**Finding a crystal with the wanted Young's modulus among crystals that contain titanium**

Among 13 crystals that contain titanium, we look for one with a Young's modulus of 382 GPa, to within 10 GPa. Each candidate is calculated in turn, with PET-OMat-S in UPET.

The table lists the formation energy of each candidate, as known from earlier calculations.

```
candidate            formation energy (eV/atom)
TiCo6Si3Ge3 (P-6m2)                       -0.45
Ti2CuRh (P4mm)                            -0.37
TiAgPt2 (P4/mmm)                          -0.46
TiAlNi2 (Heusler)                         -0.63
TiWAs2 (Imm2)                             -0.42
TiTaAl2C4 (C2/m)                          -0.14
TiMoHN (R3m)                              -0.74
ZrTiMoN3 (P3m1)                           -1.23
Ti2CuW (P4/mmm)                           -0.07
Ti4TaN5 (P-6m2)                           -1.44
TiCrCN (Pmmm)                             -0.68
TiSi2 (Fddd)                              -0.55
HfTi2C3 (Immm)                            -0.87
```

The choice is guided by earlier results for crystals that contain titanium, in which those with a higher formation energy mostly have a lower Young's modulus. Starting with TiCrCN, we get 323 GPa. Too low, so we move to a lower formation energy and try HfTi2C3 (-0.87 eV/atom), which gives 384 GPa. That matches 382 GPa within the tolerance, so this crystal is our answer.